We search 10 crystals that contain sodium for a refractive index of 3.16, within 0.03. Each candidate is calculated in turn with r2SCAN in the unnamed code.

The table below lists the minimum direct gap of each candidate from earlier calculations.

```
candidate,structure,minimum direct gap (eV)
NaNbO3,R-3,4.581
NaTaS3,R3c,1.342
Na2SO4,Fddd,5.963
NaHO,P2_1/m,3.692
Na2MoO4,spinel,4.875
K2NaAlF6,Fm-3m,8.190
Na2CuPS4,I-4,2.507
KNaNb2O6,R3m,2.769
Na3NbO8,I-42m,3.245
NaTaO3,R3c,3.414
```

Earlier data on crystals that contain sodium show a trend. A larger minimum direct gap mostly comes with a lower refractive index.

Na2MoO4 is calculated first. The refractive index is 1.68. Too low. Next is NaTaS3, whose minimum direct gap is smaller at 1.342 eV. The result is 3.15. This crystal is the one that was looked for.